Which pressure gives MgZn5O6 (R3) a minimum direct gap of 1.24 eV, within 0.01 eV? We address this with PBE calculations in Quantum ESPRESSO 7.5. Calculations are available only at 0, 2, 4 and 6 GPa.

The first run, at 0 GPa, gives 1.16 eV.

Starting from the end of the range gives a value that falls short of the target. All remaining settings lie on one side. The next choice is 4 GPa, giving 1.22 eV.

Fitting a straight line to the last two points gives roughly 5.3 GPa. The nearest setting we can use is 6 GPa. It returns 1.24 eV.

This is within the tolerance, so no further run is needed.

All runs are listed below in the order in which they were made.

| pressure (GPa) | minimum direct gap (eV) |
|---|---|
| 0 | 1.16 |
| 4 | 1.22 |
| 6 | 1.24 |